### Search for the biaxial strain in the (0001) plane that gives LiHF2 (R-3m) the wanted in-plane stress

The aim is to find the biaxial strain in the (0001) plane at which LiHF2 (R-3m) has an in-plane stress of 0.808 GPa (within 0.200 GPa), using PBE calculations carried out with VASP. Runs are restricted to -2, -1, +1 and +2 %.

A value of 1.503 GPa is obtained in the first run, at +2 %. The value obtained so far is too high. Since more stretching needs more tensile stress, the next run uses +1 %, which gives 0.786 GPa. That is close enough to 0.808 GPa, and the search concludes after two runs. Between the runs, interpolation gives about +1.03 % as the setting for exactly 0.808 GPa.